The biaxial strain in the (0001) plane at which Cs4TaBiCl12 (R-3m) reaches a target in-plane stress

The aim is to find the biaxial strain in the (0001) plane that gives Cs4TaBiCl12 (R-3m) an in-plane stress of 0.10 GPa, to within 0.01 GPa. We run calculations with PBE in the unnamed plane-wave code to find it. Only the following settings are possible for the runs: -1, -0.5, +0.5 and +1 %.

The first result, at +0.5 %, is 0.05 GPa. The value so far is too low. We know that more stretching needs more tensile stress. So the next run used +1 %. It gave 0.10 GPa. So the target of 0.10 GPa is met within the tolerance. It took two runs.